## Memo: pressure needed to reach a target lattice parameter a for CaClF (P4/nmm)

The task is to locate the pressure at which CaClF (P4/nmm) reaches a lattice parameter a of 3.85 Å, with a tolerance of 0.01 Å. Calculations were done with r2SCAN in VASP 6.6.1. Runs are available only at 0, 2, 4 and 6 GPa.

The first run, at 0 GPa, gives 3.88 Å. So far the value is too high, and pressure usually shortens the lattice parameters. On that basis 4 GPa is next. Outcome: 3.82 Å.

From the last two points, a linear estimate places the target at about 2.0 GPa. The run at 2 GPa, the closest setting, returns 3.85 Å. Since this is within tolerance, the search ends after three runs.